The aim was to find the pressure for which the volume per atom of Nb (bcc) equals 18.06 Å³ to within 0.07 Å³. To this end, PBE calculations were run with GPAW. Runs are available at 0, 5, 10 and 15 GPa only.

The first run, at 5 GPa, gave 17.58 Å³. A value that is too low has been obtained up to this point. Since pressure lowers the volume per atom, the setting 0 GPa is selected next, and the result is 18.07 Å³. The target of 18.06 Å³ is thus met within the tolerance, and the search is ended after two runs. The setting at which exactly 18.06 Å³ would be obtained is estimated by interpolation at about 0.10 GPa.